Task: determine the pressure for which the lattice parameter c of BaCaZr2O6 (P4/mmm) equals 8.3272 Å to within 0.0070 Å, using PET-OMat-S calculations in UPET. We may carry out runs at 0, 2, 4 and 8 GPa and at no intermediate or additional settings.

A first calculation at 0 GPa yields 8.3677 Å. So far the result is too high, and pressure usually shortens the lattice parameters. This points to 2 GPa, where we obtain 8.3314 Å. This falls within the tolerance, which ends the search.